For MgZnO2 (P3m1), the biaxial strain in the (10-10) plane is sought at which the density comes to 4.31 g/cm³, within 0.01 g/cm³. Each run is a calculation with PET-OMAD-S+D3(BJ) in UPET. The set of settings at which calculations were possible is limited to -2, -1, 0, +1 and +2 %.

The search begins at 0 %, where the value obtained is 4.35 g/cm³.

The search has so far produced a value that is too high. As stretching a crystal usually lowers its density, the next run is made at +1 %, which returns 4.31 g/cm³. This lies within the tolerance around the target of 4.31 g/cm³, and the search ends after two runs.